Candidates among sheets that contain gallium for a wanted band gap

The question was which of these 11 sheets that contain gallium has a band gap of 1.1 eV, give or take 0.1 eV. I ran the candidates one by one with LDA in GPAW. From earlier calculations, the candidates have the following mean nearest-neighbour distances.

| candidate | form | mean nearest-neighbour distance (Å) |
|---|---|---|
| Ga3SbSe6 | single layer | 2.450 |
| Ga8Te3SeS4 | single layer | 2.427 |
| Ga2SeS | turned 180°, S over Ga | 2.384 |
| GaBCO | single layer | 1.758 |
| Ga2TeSe2 | single layer | 2.582 |
| GaInSe2 | turned 180°, Se over In | 2.529 |
| AlGa2In3Se3S3 | single layer | 2.458 |
| Ga2Te2Se | single layer | 2.640 |
| GaTe | 2 layers | 2.523 |
| Ga2TeSe | single layer | 2.476 |
| GaTlSeS | single layer | 2.492 |

Earlier results for sheets that contain gallium show that those with a larger mean nearest-neighbour distance mostly have a smaller band gap. I used that to pick the next candidate. The first run was for GaTlSeS. It gave a band gap of 0.5 eV. That is too low, so I picked a crystal with a smaller mean nearest-neighbour distance: Ga2SeS, at 2.384 Å. It gave 1.7 eV. The last two results, on a straight line, call for a mean nearest-neighbour distance near 2.438 Å. Among the remaining crystals, Ga8Te3SeS4 is closest with 2.427 Å. Its result was 1.1 eV. This one fits, so I stopped here.